We looked for the strain along [010] under uniaxial stress at which CoNiSiGe (P2_1) has a volume per atom of 12.075 Å³, to within 0.008 Å³, using PBE in VASP. The possible settings were 0, +1.2, +2.4 and +3.6 %, and runs were restricted to these.

Starting at 0 %, we obtained 11.975 Å³. Because stretching a crystal usually gives it more volume and the last result was too low, the next setting followed directly: +1.2 %. Its run gave 12.025 Å³. From a linear estimate through the last two runs, the target lay at about +2.4 %. We ran the nearest available setting, +2.4 %, and got 12.077 Å³. With that, the target was met and the search was closed.